At which biaxial strain in the (0001) plane does the volume per atom of Si6Ge5C (P3m1) come to 20.319 Å³? We accept results within 0.050 Å³. The calculations use PET-OMat-S in UPET. Only the following settings are possible for the runs: -0.8, 0, +0.8 and +1.6 %.

We begin with a run at +1.6 %. It gives 20.430 Å³. The value so far is too high. We know that stretching a crystal usually gives it more volume. So the next run used +0.8 %. It gave 20.169 Å³. Between +0.8 % and +1.6 % there is no other setting. The target of 20.319 Å³ lies between their results, but neither is within the tolerance. The closest is +1.6 %, with 20.430 Å³. A linear estimate gives about +1.26 %.